We now seek, among 12 crystals that contain selenium, a crystal with a mean nearest-neighbour distance of 2.653 Å, allowing 0.020 Å. The mean nearest-neighbour distance is obtained with r2SCAN in VASP for one candidate after another.

For every candidate the mean atomic mass is already known, and the table below lists it.

| candidate | mean atomic mass (u) |
|---|---|
| Zn2Cu4GeSnSe8 (C2) | 76 |
| Ge3Te2Se (I4/mmm) | 92 |
| Ga2BiSe4 (P4/nnc) | 95 |
| Ta4AlTe4Se4 (F-43m) | 121 |
| PtSe2 (Pnnm) | 118 |
| Y4P2Se3 (P-6m2) | 73 |
| Au3AsSe4 (I-42m) | 123 |
| Rb2CdSeSO6 (R-3m) | 45 |
| Zn4Hg4Se3S5 (Cm) | 91 |
| TiCoCu2Se4 (I-42m) | 69 |
| Hg4TeSe2S (P3m1) | 140 |
| Be2Hg2SeS3 (P3m1) | 74 |

Within crystals that contain selenium, earlier results show a higher mean atomic mass mostly paired with a larger mean nearest-neighbour distance, and this is what guides the choice here.

For Au3AsSe4, the first candidate, the calculation gives a mean nearest-neighbour distance of 2.515 Å. The value falls short, so we pick Hg4TeSe2S, whose mean atomic mass is higher at 140 u. It yields 2.662 Å. Its result lies within the tolerance of the target, so this is the crystal sought, found after two runs.